A step-by-step screen of crystals that contain aluminium for a wanted maximum zone-centre phonon frequency without LO shift

Suppose we need a crystal with a maximum zone-centre phonon frequency without LO shift of 656.88 cm⁻¹, within 20.00 cm⁻¹, and we have 14 crystals that contain aluminium to choose from. The maximum zone-centre phonon frequency without LO shift is calculated with MACE-MPA-0 in MACE 0.3.16, one candidate at a time. The mean nearest-neighbour distance of each candidate is already known from earlier calculations, and the table below lists it.

| candidate | mean nearest-neighbour distance (Å) |
|---|---|
| LaScAl2O6 (I-42m) | 1.990 |
| AlBP2 (P-4m2) | 2.111 |
| TiAlRu2 (Heusler) | 2.645 |
| TaAl2Co (I-4m2) | 2.724 |
| La2YAl3O9 (P4/mmm) | 2.038 |
| AlAuTe2 (P-3m1) | 2.914 |
| ScAl2GaN4 (P-42m) | 1.950 |
| Al3SbAsP (P3m1) | 2.457 |
| AlIn2P2N (P3m1) | 2.299 |
| AlRu (CsCl type) | 2.606 |
| Al2InAs3 (I-4m2) | 2.516 |
| TaZn2AlO6 (Fm-3m) | 2.042 |
| LaAl2RuO6 (R32) | 1.975 |
| LaTiAl2O6 (P-3m1) | 1.943 |

To choose among the candidates, we rely on earlier results for crystals that contain aluminium. In those, a larger mean nearest-neighbour distance has mostly been accompanied by a lower maximum zone-centre phonon frequency without LO shift.

To get started, we calculate AlBP2 and obtain 455.47 cm⁻¹. The result is too low. Following our rule, we turn to LaTiAl2O6, which has a smaller mean nearest-neighbour distance of 1.943 Å, and obtain 660.52 cm⁻¹. This crystal therefore meets the target of 656.88 cm⁻¹ within the tolerance, and the search stops after two runs.